We search 14 crystals of space group Pnma for one with a minimum direct gap of 2.09 eV (to within 0.10 eV), calculating candidates one by one with PBE in VASP. Earlier calculations provide the following formation energies for the candidates.

\begin{tabular}{lr}
\hline
candidate & formation energy (eV/atom) \\
\hline
LaGaO3 & -2.683 \\
LiNbGeO5 & -2.265 \\
NbTlS3 & -0.756 \\
KSn3P3 & -0.215 \\
Li3AsO4 & -1.943 \\
NaCdAsO4 & -1.466 \\
AlGaO3 & -2.239 \\
HfPbO3 & -2.584 \\
LaInO3 & -2.523 \\
BaI2 & -1.944 \\
ScHO2 & -2.619 \\
Mg3PN & -0.757 \\
LaSeBr & -1.999 \\
LiMgP & -0.713 \\
\hline
\end{tabular}

For crystals of space group Pnma, earlier results suggest that the minimum direct gap is mostly smaller where the formation energy is higher, and the search follows this trend. The first result, for KSn3P3, is 1.13 eV. The value is too low, and Mg3PN, having a lower formation energy of -0.757 eV/atom, is therefore examined. It gives 1.61 eV. By a linear estimate the target lies at a formation energy of about -1.299 eV/atom. NaCdAsO4 (-1.466 eV/atom) is the nearest candidate left and gives 2.14 eV. This crystal is the one we were looking for, and the search ends here after three runs.